**Selection by formation energy within a set of crystals that contain barium**

Which of the 15 crystals that contain barium has a formation energy of -3.173 eV/atom, within 0.100 eV/atom? To answer this, candidates were calculated one after another with r2SCAN in the unnamed code.

The volume per atom of each candidate, as obtained in earlier calculations, appears in the table below.

| candidate | structure | volume per atom (Å³) |
|---|---|---|
| BaSrHfSnO6 | F-43m | 14.0 |
| Ba2MgInSiGe | Cm | 31.2 |
| Ba2ScNbO6 | P4/mmm | 14.0 |
| Ba2GeO4 | Pnma | 16.9 |
| BaZr2PbO6 | Fm-3m | 14.6 |
| BaSrTiNbO6 | P4/nmm | 12.9 |
| BaSrHf2O6 | Cmmm | 14.2 |
| Ba8As4H2O | I4/mmm | 31.0 |
| BaCu4Pb3Te8 | I4mm | 29.9 |
| BaNaZrBiO6 | F-43m | 14.4 |
| BaSrZrPbO6 | Pmmm | 14.9 |
| BaNa2SiTe4 | I-42m | 35.2 |
| Ba3Sr3GaBiO2 | P-4m2 | 29.6 |
| BaN2 | C2/c | 18.5 |
| BaPtSb | P-6m2 | 29.8 |

Among crystals that contain barium, earlier results show that a larger volume per atom generally goes with a higher formation energy. This trend guided the choice of candidates.

The search started with BaPtSb, yielding -1.093 eV/atom. The result lies above the target. The next candidate, BaZr2PbO6, has a smaller volume per atom (14.6 Å³) and gave -3.130 eV/atom. This crystal thus satisfies the target of -3.173 eV/atom and concludes the search.